Search among crystals that contain germanium for a given minimum direct gap

Among 9 crystals that contain germanium, the workflow seeks one with a minimum direct gap within 0.20 eV of 4.84 eV, calculating the minimum direct gap with r2SCAN in VASP for one candidate at a time. All calculations use structures relaxed earlier with PBE.

Candidates and their known mean atomic mass:

```
candidate	mean atomic mass (u)
SiGeSn2O8 (Cmm2)	38.84
GeSiC2 (R3m)	31.18
Si5GeSn2 (Cmm2)	56.31
LiGeBO4 (I-4)	22.05
HfSi4Ge6Sn (C222)	70.44
Hf3GeO8 (Cm)	61.34
SiGeO4 (Cc)	27.45
SiGeC4N8 (P-43m)	18.63
Si3Ge (Fmm2)	39.22
```

For crystals that contain germanium, the minimum direct gap is mostly smaller where the mean atomic mass is higher, according to earlier results. The next candidate is chosen on this basis.

The first candidate is Si3Ge, with a minimum direct gap of 0.60 eV.

Since the value is too low, the next candidate is LiGeBO4, whose mean atomic mass is lower (22.05 u). Result: 5.53 eV.

A straight line through the last two results puts the target at a mean atomic mass of about 24.45 u. Of the remaining candidates, SiGeO4 comes nearest (27.45 u) and gives 4.77 eV.

SiGeO4 gives 4.77 eV, which meets the target of 4.84 eV. The search took three runs.